# Determination of the strain along [100] under uniaxial stress that yields a prescribed volume per atom in Si2Ge (C2/m)

At which strain along [100] under uniaxial stress does the volume per atom of Si2Ge (C2/m) come to 21.203 Å³, within 0.030 Å³? This is determined below with Tersoff in LAMMPS. The settings considered here are restricted to -3, -1.5, 0, +1.5 and +3 %.

The first run, at 0 %, yields 20.847 Å³. It is known that stretching a crystal usually gives it more volume. With the current value too low, the calculation was therefore repeated at +1.5 %, which yielded 21.014 Å³. A linear estimate from the last two runs places the target near +3.2 %. The closest setting available is +3 %, and it yields 21.185 Å³. With this value, the target of 21.203 Å³ is met within the tolerance, so the search was ended after three runs.